**Search among crystals of space group I4_1/amd for a set longitudinal speed of sound**

Which of these 14 crystals of space group I4_1/amd has a longitudinal speed of sound of 6.388 km/s, within 0.200 km/s? We calculate the longitudinal speed of sound one candidate at a time, using r2SCAN in the unnamed plane-wave code. Volume per atom for each candidate, known from earlier calculations:

| candidate | volume per atom (Å³) |
|---|---|
| WPbO4 | 17.34 |
| ZnCr2O4 | 10.27 |
| ZrO2 | 14.36 |
| TaGaO4 | 11.03 |
| WB | 10.34 |
| MnB | 8.39 |
| HfNbC2 | 11.82 |
| NbO2 | 11.82 |
| ZrTiC2 | 11.68 |
| ThSiO4 | 13.48 |
| TiNbC2 | 10.71 |
| SrWO4 | 16.90 |
| Co3Ni2Pt | 11.57 |
| HfO2 | 14.01 |

Earlier results on crystals of space group I4_1/amd are used here. In that group, the longitudinal speed of sound is mostly lower where the volume per atom is larger. First candidate: MnB. Its longitudinal speed of sound is 8.900 km/s. Too high. We choose HfNbC2, with a larger volume per atom of 11.82 Å³. It gives 7.351 km/s. A linear estimate puts the target at about 13.95 Å³ in volume per atom. The nearest candidate left is HfO2, with 14.01 Å³. Result: 5.601 km/s. The last two results, on a straight line, point to a volume per atom of about 13.03 Å³. ThSiO4 (13.48 Å³) is nearest and gives 6.226 km/s. This is the crystal that was looked for. The search ends after four runs.